The question addressed here is which of 11 crystals of space group P4/mmm reaches a band gap of 1.788 eV, with a tolerance of 0.080 eV. It is answered by calculating the band gap with rev-vdW-DF2 in VASP, candidate by candidate. All structures used here were previously relaxed with PBE. Each candidate is listed below with its previously known mean atomic mass.

| candidate | mean atomic mass (u) |
|---|---|
| Ca2TaTlO6 | 56.15 |
| SrTi2PbO6 | 48.65 |
| Fe5Co2Pd3 | 71.64 |
| Hf3SnO8 | 65.18 |
| CdCuPb2O4 | 81.79 |
| Mn5Co3Pt2 | 84.16 |
| Ba2ZrTiO6 | 50.97 |
| Ca2LuTaO6 | 53.21 |
| Ba2TiSnO6 | 53.72 |
| Fe5Co3Pt2 | 84.62 |
| CaTi2PbO6 | 43.90 |

Earlier results for crystals of space group P4/mmm show that those with a higher mean atomic mass mostly have a smaller band gap. This trend guides the choice of the next candidate. For the first candidate, Ca2TaTlO6, the calculation yields 0.000 eV. Too low. The search turns to CaTi2PbO6, whose mean atomic mass of 43.90 u is lower, and finds 1.861 eV. This is close enough to the target of 1.788 eV, and the search concludes with this crystal after two runs.